### Searching crystals that contain phosphorus for a chosen longitudinal speed of sound

To find a crystal with a longitudinal speed of sound of 3.9 km/s, within 0.1 km/s, among 14 crystals that contain phosphorus, we calculate the longitudinal speed of sound of the candidates one by one, with GFN1-xTB in tblite 0.8.0.

The following table lists the mean nearest-neighbour distance for each candidate, taken from earlier calculations.

```
candidate     structure  mean nearest-neighbour distance (Å)
AlGaIn2P4            Pm                                 2.43
Al2GaAs2P            P1                                 2.40
Al5BP6               Cm                                 2.26
Al2AsP             Pmmm                                 2.53
In2AsP              R3m                                 2.59
Al4SbAsP2         P-42m                                 2.41
Al2Ga2SbAs2P         P2                                 2.43
Al4AsP3            Amm2                                 2.39
In3As2P            Imm2                                 2.60
AlIn4P5           I-4m2                                 2.52
Al4SbP3           P-43m                                 2.41
B6AsP5               Cm                                 1.98
In3As2P            Pmm2                                 2.60
Al2Ga2InP5           Cm                                 2.41
```

In earlier results for crystals that contain phosphorus, the mean nearest-neighbour distance and the longitudinal speed of sound mostly move in opposite directions: a larger mean nearest-neighbour distance tends to come with a lower longitudinal speed of sound. This informs which candidate we take. First we calculate Al4SbAsP2 and obtain 5.2 km/s. Too high. The next candidate, Al2AsP, has a larger mean nearest-neighbour distance of 2.53 Å and gives 5.8 km/s. Al2AsP did not behave as the rule of thumb predicts, since its result moved away from the target. So the mean nearest-neighbour distance is not everything, and we continue. We are above the target, so we move to a larger mean nearest-neighbour distance and take In3As2P (Imm2) (2.60 Å). The result is 3.9 km/s. With this crystal the target of 3.9 km/s is met, and the search ends after three runs.